Which strain along [001] under uniaxial stress brings the density of MnCoNi6 (Pmm2) to 9.125 g/cm³, within 0.004 g/cm³, can be answered with PBEsol calculations in VASP, and that is what was done here. Only -0.75, 0, +0.75 and +1.5 % are available as settings for the runs.

A first calculation at −0.75 % comes out at 9.150 g/cm³. At this point the result is too high. We know that stretching a crystal usually lowers its density, so the search moves to +0.75 %, and that run gives 9.092 g/cm³. A linear estimate from the last two results points to roughly −0.10 %. Running at 0 %, the nearest setting to that, gives 9.122 g/cm³. The result is within the tolerance, which ends the search after three runs.